To find out which share of In replaced by Al gives In6WO12 (R-3) a band gap of 2.9 eV, within 0.1 eV, we carry out a series of PBE calculations in VASP 6.6.1. Calculations are available only at the following settings: 0, 16.7, 50, 83.3 and 100 %.

Starting at 0 %, the result is 1.8 eV. The opening run was placed at the edge of the range of settings. Its result fell short of the target, which leaves only the settings on one side to explore. Moving to 16.7 % gives 2.1 eV.

From a linear estimate based on the last two runs, the target should be reached near 61 %. The closest setting we can use is 50 %, and it yields 2.6 eV. A linear estimate from the last two points puts the target near 70 %, so we run at 83.3 %, the closest setting, and obtain 2.9 eV. Since this agrees with 2.9 eV within the tolerance, the search is complete after four runs.